## Finding a crystal with a wanted refractive index among crystals that contain caesium

Using the unnamed code with r2SCAN, the refractive index is calculated for one candidate at a time, to find which of 13 crystals that contain caesium has a value of 1.694, within 0.030.

Earlier calculations give the band gap for every candidate, as shown in the following table.

```json
[
  {"candidate": "CsKTl2O2 (P-1)", "band gap (eV)": 1.653},
  {"candidate": "Cs2LiGaH4F2 (C2/m)", "band gap (eV)": 2.981},
  {"candidate": "Cs2ZrBr6 (Fm-3m)", "band gap (eV)": 3.171},
  {"candidate": "CsTlO (C2/m)", "band gap (eV)": 1.792},
  {"candidate": "Cs3RbF4 (Pm-3m)", "band gap (eV)": 6.000},
  {"candidate": "CsCaF3 (cubic perovskite)", "band gap (eV)": 8.046},
  {"candidate": "CsCaBr3 (P6_3/mmc)", "band gap (eV)": 4.814},
  {"candidate": "CsBe2BO3F2 (R32)", "band gap (eV)": 6.674},
  {"candidate": "CsKAgSbCl6 (F-43m)", "band gap (eV)": 1.613},
  {"candidate": "Cs2SiF6 (Fm-3m)", "band gap (eV)": 8.094},
  {"candidate": "CsRbPb2Br6 (Pmn2_1)", "band gap (eV)": 3.246},
  {"candidate": "Cs2ZrI6 (Fm-3m)", "band gap (eV)": 2.099},
  {"candidate": "Cs2Ca2SbAs (P4mm)", "band gap (eV)": 2.063}
]
```

Earlier results for crystals that contain caesium show that those with a larger band gap mostly have a lower value of the refractive index. This was used to guide the choice of candidates.

1. The first candidate is CsCaF3, and its refractive index comes out as 1.507.
2. The result lies below the target, so CsBe2BO3F2 is tried next, as its band gap is smaller (6.674 eV). It gives 1.496.
3. Here the rule of thumb fails, because the result for CsBe2BO3F2 moved away from the target. The band gap alone does not decide the outcome, so the search continues. Since the result is below the target, a crystal with a smaller band gap is chosen next. This is CsCaBr3, whose band gap is 4.814 eV, and it gives 1.666.

This is within the tolerance of the target, so this crystal is the one that was looked for.